Searching among sheets that contain tellurium for a given electron affinity

Among 11 sheets that contain tellurium, the aim is to find one whose electron affinity is 4.742 eV, within 0.030 eV. Each candidate is calculated in turn with LDA using VASP. Structural relaxation was done beforehand with r2SCAN+D3(BJ), a different method from that of the calculations themselves.

The candidates and their band gap, as found in earlier calculations, are as follows.

| candidate | form | band gap (eV) |
|---|---|---|
| Mo2TeS3 | 2 layers | 1.10 |
| BiSbTe3 | 2 layers | 0.46 |
| ThTe3 | 2 layers | 0.59 |
| ThTe2I2 | single layer | 1.41 |
| In2TeSe | 2 layers | 0.97 |
| Sn3TeSe8 | single layer | 0.34 |
| Bi3SbTe6 | 2 layers | 0.54 |
| MoTe4Br | 2 layers | 0.91 |
| GeBiTe3 | 2 layers | 0.61 |
| Bi4Sb2Te9 | single layer | 0.69 |
| SiSbTe3 | single layer | 1.00 |

Among sheets that contain tellurium, a larger band gap has mostly gone with a smaller electron affinity in earlier results, and the search uses this as a guide. The calculation for Sn3TeSe8, the first candidate, gives 5.474 eV. That is too high, so a crystal with a larger band gap comes next: MoTe4Br, whose band gap is 0.91 eV. It gives 4.255 eV. On a straight line through the two latest results, the target corresponds to a band gap near 0.68 eV. Next is Bi4Sb2Te9, the closest of those left at 0.69 eV. It gives 4.693 eV. A linear estimate places the target at a band gap of about 0.67 eV. The nearest candidate still available is GeBiTe3, with 0.61 eV, and its result is 4.653 eV. This step, to GeBiTe3, went against the rule of thumb and away from the target. The band gap is therefore not everything, and the search continues. Since the value is too low, the search turns to a smaller band gap, choosing Bi3SbTe6 (0.54 eV). It gives 4.725 eV. Since the value is within the tolerance, this crystal is the answer, and no further crystals need to be checked.